# Picking one of the crystals that contain tin by its transverse speed of sound

Among 12 crystals that contain tin, we want one whose transverse speed of sound is 2.340 km/s, within 0.090 km/s. The transverse speed of sound comes from MACE-MPA-0 calculations in MACE, one crystal at a time. The table below shows the mean nearest-neighbour distance for each candidate. These values come from earlier calculations.

```
candidate   structure  mean nearest-neighbour distance (Å)
SrAl2SnO6          R3                                1.973
Ge3Sn9O16        C222                                2.008
SnPb2Se4         Ama2                                2.704
Nb15Sn          Pm-3m                                2.849
Si22SnC            P1                                2.284
NiCuAgSn       Pmn2_1                                2.676
MgSnTeS        P4/mmm                                2.914
Ba3Hf2SnO9     P4/mmm                                2.268
SiGe2SnO8          P1                                1.727
HfSi2SnO8       I-4m2                                1.723
HfTiSn2O8         P-1                                2.021
SiGe7Sn2           Cm                                2.485
```

Among crystals that contain tin, the transverse speed of sound is mostly lower where the mean nearest-neighbour distance is larger. This is known from earlier results. We choose candidates with it in mind. First we calculate Si22SnC. Its transverse speed of sound is 4.136 km/s. The result is too high. Next comes a crystal with a larger mean nearest-neighbour distance. We take MgSnTeS (2.914 Å) and get 2.205 km/s. We draw a straight line through the last two results. It points to a mean nearest-neighbour distance of about 2.870 Å. The closest remaining crystal is Nb15Sn (2.849 Å). Its result is 1.701 km/s. With Nb15Sn, we are further from the target than before. The rule of thumb is not exact, and the mean nearest-neighbour distance is not the whole story. We continue. Being too low, the result pointed to a smaller mean nearest-neighbour distance. SiGe7Sn2 (2.485 Å) was calculated next and gave 2.388 km/s. This is the crystal we were looking for.